Finding the biaxial strain in the (0001) plane that gives AlInAsP (R3m) a chosen mean nearest-neighbour distance

The question now is at which biaxial strain in the (0001) plane the mean nearest-neighbour distance of AlInAsP (R3m) reaches 2.4239 Å, to within 0.0010 Å. I answer it with GFN1-xTB calculations in tblite 0.8.0. I can only run the calculation at 0, +1, +2 and +3 %, so I will restrict the search to these settings.

At 0 % I obtain 2.4079 Å.

So far the result is too low, and I know that stretching a crystal usually moves its atoms apart. That points me to +2 %. It gives 2.4233 Å. So the target is met at +2 %, with 2.4233 Å, after two runs.